# Cd3HgSe4 (Pm): band gap as controlled by share of Se replaced by S

The question addressed here is what share of Se replaced by S gives Cd3HgSe4 (Pm) a band gap of 0.33 eV, to within 0.02 eV. Each step is a calculation with PBE+D3, carried out in PySCF. Structures were taken as relaxed with PBE prior to the calculations reported here. The available settings are limited to 25, 50, 75 and 100 %.

At 25 %, the starting point, the result is 0.17 eV. An undershoot at the very first run, which used the outermost setting, leaves a single direction open. Moving one step in that direction, to 50 %, gives 0.33 eV. The result falls within the tolerance, which completes the search.